Which strain along [11-20] under uniaxial stress gives Mg3Zn3SeS5 (P3m1) a band gap of 2.03 eV, to within 0.01 eV? Runs with PBE in SIESTA settle the question. All calculations use geometries relaxed beforehand with r2SCAN. Only the settings -2.25, -1.5, -0.75 and 0 % are available for runs.

The first run, at 0 %, gives 2.09 eV. The first value is too high, and the setting behind it already lies at the edge of the range. The remaining candidates all lie on one side, and −1.5 % comes next. It yields 2.03 eV. The value is within the tolerance, and the search ends after two runs.